**Change in volume per atom across indium-doped crystals: looking for a match to the target**

The goal here is to find, among 16 indium-doped crystals, one with a change in volume per atom of 1.10 %, within 0.10 %. Candidates were calculated one after another with r2SCAN in the unnamed code.

The table lists the distance to the site's neighbours of the candidates, as obtained in earlier calculations.

<table>
<tr><th>candidate</th><th>crystal structure</th><th>defect</th><th>mean distance to neighbours (Å)</th></tr>
<tr><td>AlGaBAs3</td><td>P3m1</td><td>In-doped, cell of 54 atoms</td><td>2.5403</td></tr>
<tr><td>MnZn4Se5</td><td>R3m</td><td>In-doped, cell of 30 atoms</td><td>2.7243</td></tr>
<tr><td>Mg5ZnSe6</td><td>P4/mmm</td><td>In-doped, cell of 48 atoms</td><td>2.8205</td></tr>
<tr><td>Si8GeC7</td><td>Pm</td><td>In-doped, cell of 32 atoms</td><td>2.1900</td></tr>
<tr><td>CaTiGeO5</td><td>C2/c</td><td>In-doped, cell of 32 atoms</td><td>2.1286</td></tr>
<tr><td>Zn2CdSe3</td><td>P3m1</td><td>In-doped, cell of 36 atoms</td><td>2.7071</td></tr>
<tr><td>Si3SnO8</td><td>Immm</td><td>In-doped, cell of 48 atoms</td><td>2.0466</td></tr>
<tr><td>Ta2GaC</td><td>P6_3/mmc</td><td>In-doped, cell of 32 atoms</td><td>2.9963</td></tr>
<tr><td>AlAgTe2</td><td>I-42d</td><td>In-doped, cell of 40 atoms</td><td>2.8034</td></tr>
<tr><td>CaCuO2</td><td>P4/mmm</td><td>In-doped, cell of 32 atoms</td><td>2.0376</td></tr>
<tr><td>GeSn4Te5</td><td>I4</td><td>In-doped, cell of 40 atoms</td><td>3.1847</td></tr>
<tr><td>Pb3TeSeS</td><td>P3m1</td><td>In-doped, cell of 24 atoms</td><td>2.9861</td></tr>
<tr><td>SiGe</td><td>zinc blende</td><td>In-doped, cell of 54 atoms</td><td>2.5518</td></tr>
<tr><td>YCo2Ge2</td><td>I4/mmm</td><td>In-doped, cell of 25 atoms</td><td>2.5164</td></tr>
<tr><td>PtN2</td><td>Pa-3</td><td>In-doped, cell of 48 atoms</td><td>2.1851</td></tr>
<tr><td>MgZn4O5</td><td>R3m</td><td>In-doped, cell of 30 atoms</td><td>2.1006</td></tr>
</table>

Earlier data on indium-doped crystals point the way here. Those with a larger distance to the site's neighbours mostly show a smaller change in volume per atom.

The first candidate is In-doped Zn2CdSe3, whose change in volume per atom comes out at 0.88 %. Since the value is too low, the next candidate should have a smaller distance to the site's neighbours. That is In-doped SiGe, at 2.5518 Å, and it yields 1.11 %. So this is the crystal we were after, and no further candidates need checking.